Goal: find the biaxial strain in the (001) plane at which the density of MgCdSn2P4 (I-4) reaches 4.084 g/cm³, within 0.004 g/cm³. Calculations with PBEsol in VASP. Only 0, +1, +2 and +3 % are open for calculation.

Starting at 0 %: 4.145 g/cm³.

As stretching a crystal usually lowers its density, a value that is too high calls for a step toward +2 %. That run gives 4.086 g/cm³. That meets the target of 4.084 g/cm³ within tolerance. Search closed after two runs.